Which of 12 crystals of space group P3m1 has a maximum zone-centre phonon frequency without LO shift of 196.38 cm⁻¹, within 20.00 cm⁻¹? To answer this, the maximum zone-centre phonon frequency without LO shift is calculated with PET-MAD-S 1.6 in UPET 0.3.1 for one candidate after another. Previous calculations provide the volume per atom for all candidates, summarised here.

```
candidate	volume per atom (Å³)
HfSi2SnC2	15.04
HfTi2MoN4	10.06
Cu2GeTe2S	19.94
Ge5SnTeSe5	25.23
AlInBiAs	30.28
Si11Sn	21.27
In3AsPN	22.90
Al2InBAs4	21.94
GaInP2	22.95
Si5Ge6Pb	22.92
AlIn2B5N8	8.63
Ta3VC2	13.11
```

The selection is guided by a trend seen in earlier results for crystals of space group P3m1: a larger volume per atom mostly comes with a lower maximum zone-centre phonon frequency without LO shift.

Starting with GaInP2, the calculated maximum zone-centre phonon frequency without LO shift is 352.40 cm⁻¹.

Since the value is too high, the next choice is Ge5SnTeSe5, with a larger volume per atom of 25.23 Å³. The result is 212.43 cm⁻¹.

That value is close enough to 196.38 cm⁻¹, so this crystal is the one sought, found after two runs.